# The biaxial strain in its plane at which YCl (single layer) reaches a target work function

For YCl (single layer), we search for the biaxial strain in its plane that gives a work function of 4.669 eV within 0.010 eV. The calculations use PBEsol in GPAW. The available settings are -1.2, 0, +1.2 and +2.4 %, and no others.

Our first run uses 0 % and returns 4.735 eV.

This lies above the target, and a single run does not show which way to go, so we make a second run at +1.2 %, which gives 4.673 eV. The result of 4.673 eV at +1.2 % satisfies the target, and we end the search after two runs.